The task is to find, among 11 crystals that contain phosphorus, a crystal with a minimum direct gap of 2.28 eV, to within 0.20 eV, calculating one candidate at a time with HSE06 in VASP.

The earlier calculations give us the mean nearest-neighbour distance of every candidate, as the table shows:

```
candidate,mean nearest-neighbour distance (Å)
AlInP2 (I-42d),2.4161
PNO (Cc),1.5630
Al3Ga2InP6 (P3m1),2.3821
Li6PClO5 (F-43m),1.8461
GaBAsP (R3m),2.0939
B8SbAsP6 (Amm2),1.9739
AlGa2As2P (Imm2),2.3996
InPF6 (R-3),1.7962
Li3PO4 (I-42m),1.6986
NaMg4As2P (P4/mmm),2.7382
Zn2AlPN4 (I-4),1.7764
```

So, going by earlier results for crystals that contain phosphorus, a larger mean nearest-neighbour distance mostly means a smaller minimum direct gap, and that is how the candidate is chosen. The first candidate is InPF6, with a minimum direct gap of 6.06 eV. The value lies above the target. A crystal with a larger mean nearest-neighbour distance should help, so AlGa2As2P (2.3996 Å) is next, giving 2.22 eV. With that result, close to 2.28 eV, this crystal is the one the search was looking for.